Here the question is which of 11 crystals that contain selenium gives an effective electron mass of 0.670 mₑ. A deviation of 0.020 mₑ is allowed. The effective electron mass is calculated candidate by candidate, using PBEsol in Quantum ESPRESSO 7.5.

The band gap of every candidate is known from earlier calculations. Here they are.

```
candidate   structure  band gap (eV)
MgGeSeS           R3m            0.8
CsKMgSe2        P-4m2            1.5
Li2H2SeO5        P2_1            4.2
Be4CdSe2S3        R3m            2.0
LiIn2AgSe4        I-4            0.8
Pb2SeSO6           Pm            2.9
Zn5TeSe4         Imm2            0.9
ZrSnSe2S2         P-4            1.0
K3SeO4F        I4/mcm            4.1
Zn4Te3Se          R3m            0.6
Sn2SeO3          R-3m            1.6
```

Earlier results for crystals that contain selenium show a trend. Those with a larger band gap mostly have a larger effective electron mass. This guides the choice.

1. Sn2SeO3 is calculated first. The result is 0.260 mₑ.
2. This lies below the target. A larger band gap should help. K3SeO4F is taken next, with a band gap of 4.1 eV. The result is 0.661 mₑ.

The value lies within the tolerance. The crystal we wanted has been found.